We want to find the biaxial strain in its plane at which GaTe (single layer) has a band gap of 1.568 eV, to within 0.010 eV, using PBE calculations in FLEUR. The geometries used here come from an earlier relaxation with PBEsol. Calculations are available only at the following settings: 0, +0.75, +1.5 and +3 %.

The first run, at +3 %, gives 1.290 eV. The opening run was placed at the edge of the range of settings. Its result fell short of the target, which leaves only the settings on one side to explore. Moving to +0.75 % gives 1.515 eV. Following a straight line through the previous two results leads to about +0.22 %, so the next run is at 0 %. It gives 1.569 eV. The result lies within the tolerance of the target value, so no further runs are needed.